## Screening crystals of space group R-3m for a target linear thermal expansion coefficient at 300 K

The task was to identify which of 11 crystals of space group R-3m has a linear thermal expansion coefficient at 300 K of 6.0 ×10⁻⁶/K within 0.6 ×10⁻⁶/K. The linear thermal expansion coefficient at 300 K was computed successively for individual candidates with PBEsol in VASP 6.6.1. The bulk modulus of each candidate, known from earlier calculations, is listed in the following table.

| candidate | bulk modulus (GPa) |
|---|---|
| NaGaSe2 | 47.57 |
| Ba2PI | 28.65 |
| Hf2TiB6 | 263.84 |
| CoPdO2 | 233.31 |
| GaInN2 | 199.58 |
| LiBiSe2 | 41.89 |
| YMg2B6 | 157.95 |
| MgCN2 | 103.72 |
| NaInO2 | 98.70 |
| V2MoB6 | 307.89 |
| KYO2 | 87.97 |

Earlier results establish a tendency within crystals of space group R-3m: those with a higher bulk modulus mostly have a smaller linear thermal expansion coefficient at 300 K. The candidates were chosen with this in mind.

1. We began with LiBiSe2, for which the linear thermal expansion coefficient at 300 K is 24.0 ×10⁻⁶/K.
2. With the value above the target, the search moved to V2MoB6, a crystal with a higher bulk modulus (307.89 GPa), which gives 6.3 ×10⁻⁶/K.

The result lies within the tolerance, and this crystal is therefore the one sought.